## Strain along [111] under uniaxial stress as a control on the band gap of Ba2YNbO6 (Fm-3m)

To determine the strain along [111] under uniaxial stress that gives Ba2YNbO6 (Fm-3m) a band gap of 2.976 eV (within 0.010 eV), I performed calculations with PBEsol in the unnamed code. The available data are limited to the settings -4.5, -3, -1.5 and 0 %.

I started the search at 0 %, where the value comes out as 3.049 eV.

I began at one end of the range of settings, and the result there was too high. All remaining candidates lie on the opposite side, so the second run uses −1.5 %. It gives 2.974 eV. That is close enough to 2.976 eV, and the search is complete.